**Matching a target shear modulus within a set of crystals of the Cu3Au type**

Sequential CHGNet 0.3.0 calculations in the chgnet package are used to identify, among 9 crystals of the Cu3Au type, a crystal with a shear modulus of 34.3 GPa within 1.0 GPa. Previously calculated volumes per atom for all candidates are as follows.

| candidate | volume per atom (Å³) |
|---|---|
| YIn3 | 25.16 |
| TmMg3 | 24.85 |
| Fe3Ge | 11.67 |
| LaPd3 | 18.94 |
| FeNi3 | 10.92 |
| Ni3Ge | 11.36 |
| LuIn3 | 24.46 |
| InPt3 | 16.62 |
| Ru3Mo | 14.39 |

For crystals of the Cu3Au type, a lower shear modulus is mostly found together with a larger volume per atom, according to earlier results. Candidates are chosen accordingly. The first calculation, for LuIn3, yields 5.5 GPa. The value falls short of the target. FeNi3, whose volume per atom is smaller at 10.92 Å³, is calculated next. It gives 39.9 GPa. Linear estimate: volume per atom of about 13.12 Å³. Among the remaining candidates, Ru3Mo (14.39 Å³) is nearest and yields 34.9 GPa. The crystal therefore matches the target of 34.3 GPa within tolerance, after three runs.